The question is which of 15 crystals that contain selenium has a band gap within 0.1 eV of 1.4 eV. LDA calculations in CP2K are done for one candidate at a time.

The mean atomic mass of each candidate is already known and is listed below.

| candidate | structure | mean atomic mass (u) |
|---|---|---|
| Mg3SeS2 | I-4m2 | 36.0 |
| CdSe | P3_121 | 95.7 |
| Zn5HgSe6 | Pm | 83.4 |
| Hg2TeSe | P3m1 | 151.9 |
| Cd5PbSe6 | P-3m1 | 103.6 |
| MoSeS | Pm | 69.0 |
| Mg4Pb4SeS7 | Cm | 76.8 |
| Al2GaInSe6 | R3 | 71.2 |
| MoSeS | P-3m1 | 69.0 |
| AlSe | Pnnm | 53.0 |
| MgSnTeSe | P4/mmm | 87.4 |
| CdSn3Se2S2 | R-3m | 86.3 |
| Zn2CdSe3 | Imm2 | 80.0 |
| Zn6Te4SeS | P-4m2 | 84.5 |
| Hg2SeS | Cm | 128.1 |

Earlier results for crystals that contain selenium show that those with a higher mean atomic mass mostly have a smaller band gap. This was used to guide the choice.

Starting with CdSn3Se2S2, the calculated band gap is 0.0 eV.

Because the result is too low, Mg3SeS2 is calculated next, as its mean atomic mass of 36.0 u is lower. It gives 2.7 eV.

A straight line through the last two results puts the target at a mean atomic mass of about 60.2 u. Of the crystals left, AlSe comes nearest, at 53.0 u, and gives 1.4 eV.

With this result the search is complete: this crystal is the one required.